We want the share of Ti replaced by Zr at which BaTiO3 (Amm2) has a distance to the site's neighbours of 2.1145 Å, to within 0.0020 Å, and we find it with MACE-MPA-0+D3(BJ) calculations in MACE. Runs are possible at 0, 8.33, 12.5 and 25 %, and at no other settings.

We start at 12.5 % and get 2.1087 Å.

Since the result falls short and one run says nothing about the direction, we try 8.33 %, which gives 2.1086 Å.

The result moved away from the target, so we turn around and try 25 %, which gives 2.1145 Å.

That is close enough, and the search ends.